Calculations with VASP 6.6.1 at the HSE06 level were carried out candidate by candidate to find which of 10 crystals that contain aluminium has a band gap of 6.1 eV within 0.2 eV. Structural relaxation preceded these calculations and was done with PBE. The following table lists the mean atomic mass, already known, for each of the candidates.

```
candidate           mean atomic mass (u)
Al3Ga3SbP5 (P3m1)                   47.2
ScAl3Ga4S12 (R3)                    39.5
Li2Al2Se3S (Pm)                     42.1
Al2GaInO6 (P-6m2)                   33.5
Al3GaAs3P (R3m)                     50.8
Al4SbAsP2 (Amm2)                    45.8
YSc2AlO6 (R3)                       30.2
Al3InSb4 (P-43m)                    85.4
ScAlO3 (C2/m)                       24.0
BaHfAl2O6 (P4/mmm)                  46.6
```

For crystals that contain aluminium, earlier results indicate that the band gap is mostly smaller where the mean atomic mass is higher. We use this to guide the choice.

The search starts with Al3Ga3SbP5, which yields a band gap of 0.4 eV.

As the result is too low, ScAlO3 was taken next because of its lower mean atomic mass, 24.0 u, and it gives 6.1 eV.

As this value agrees with 6.1 eV within the tolerance, this is the crystal sought, and the search ends here.